Screening of crystals that contain iron for a set formation energy

PBE calculations in Quantum ESPRESSO 7.5 are run one candidate at a time to find which of 16 crystals that contain iron has a formation energy of −0.6113 eV/atom, within 0.1000 eV/atom.

The mean atomic mass of each candidate is already known and is listed below.

| candidate | mean atomic mass (u) |
|---|---|
| MnFe3Ni2Pd2 (P4mm) | 69.09 |
| ZnCrTlFe (P4mm) | 94.40 |
| Ba2LaFeO6 (Fm-3m) | 56.54 |
| Al2FeCo3 (P-3m1) | 47.77 |
| Cs2ZrFe3F12 (R-3m) | 41.81 |
| NaLiFe2O4 (P2/m) | 25.70 |
| HfFeNi (Imma) | 97.68 |
| CrFeB2 (I4_1md) | 32.37 |
| TiFeB2 (Pmn2_1) | 31.33 |
| MnFe2Ni8Pt (P4mm) | 69.27 |
| LuFeBiO (P4/nmm) | 113.95 |
| Fe5Rh4Ir (P4/m) | 88.31 |
| ScFeBi2O6 (R3) | 61.48 |
| Nb3V3Fe2 (R3m) | 67.90 |
| CrFeTe2 (Imm2) | 90.76 |
| Fe2SeI2O (P4mm) | 76.74 |

In earlier results for crystals that contain iron, crystals with a higher mean atomic mass mostly show a higher formation energy, and the candidates are chosen accordingly.

1. For the first candidate, CrFeB2, the result is −0.4239 eV/atom.
2. Too high. Next comes NaLiFe2O4, whose mean atomic mass is lower at 25.70 u, and it gives −1.4528 eV/atom.
3. The last two results, joined by a straight line, suggest a mean atomic mass near 31.16 u. Next is TiFeB2 (31.33 u), the closest remaining, with −0.6162 eV/atom.

That value lies within the tolerance, and the search among crystals ends here after three runs.